### Screening crystals that contain copper by density

We are looking for a crystal among 11 crystals that contain copper whose density is 4.34 g/cm³, give or take 0.10 g/cm³. Each candidate is calculated separately with PET-MAD-S 1.6 in UPET. The following table gives the known mean atomic mass for each candidate.

| candidate | structure | mean atomic mass (u) |
|---|---|---|
| Al3Cu4Ag3 | P3m1 | 65.87 |
| Ga2Cu | P4/mmm | 67.66 |
| Al2CuAu | P2_1/m | 78.62 |
| In2CuAu | P-3m1 | 122.54 |
| MgCuSb | P6_3/mmc | 69.87 |
| GaCuSeS | Pmm2 | 61.08 |
| In2Cu2SeS3 | C2 | 66.49 |
| Ta2CuAgS6 | Cmmm | 72.57 |
| Cu2PtO4 | I4_1/a | 55.17 |
| CuAsS | Pnma | 56.84 |
| Li2CuBr3 | P-3m1 | 52.86 |

Within crystals that contain copper, earlier results link the two properties. Crystals with a higher mean atomic mass mostly have a higher density, and we pick the next candidate with this in mind. The search begins with CuAsS. Its density is 4.88 g/cm³. We are above the target. The next crystal, Li2CuBr3, has a lower mean atomic mass (52.86 u) and gives 4.39 g/cm³. That matches the target within the tolerance, and the search ends with this crystal.